PET-MAD-S 1.6 calculations in UPET 0.3.1 are run on 11 crystals of space group R3m that contain palladium, one at a time, until one shows a lattice parameter c of 22.694 Å within 0.100 Å.

The table lists the known mean atomic mass of every candidate.

| candidate | mean atomic mass (u) |
|---|---|
| CoPdSO | 53.4 |
| InPd5Sn | 109.4 |
| In3Au2Pd | 140.8 |
| Pd5SnPb | 122.6 |
| In3Pd3Sn2 | 112.6 |
| CoPdSeO | 65.1 |
| PdSnSb2 | 117.2 |
| PdPtTe2 | 139.2 |
| Y2PdPtBi2 | 149.5 |
| Pd5SiSn | 97.0 |
| Ag3Pd3Sn2 | 110.0 |

Among crystals of space group R3m that contain palladium, a higher mean atomic mass has mostly gone with a larger lattice parameter c in earlier results, and the search uses this.

The first calculation, for In3Pd3Sn2, gives a lattice parameter c of 29.772 Å.

To bring the value down, the next choice has a lower mean atomic mass: CoPdSO, with 53.4 u, giving 19.328 Å.

The last two results, joined by a straight line, point to a mean atomic mass of roughly 72.5 u. Among those left, CoPdSeO is closest at 65.1 u, and its result is 19.999 Å.

By a linear estimate, the target corresponds to a mean atomic mass of about 112.1 u. The next candidate is Ag3Pd3Sn2, nearest at 110.0 u, which gives 22.619 Å.

The result meets the target, so this crystal ends the search.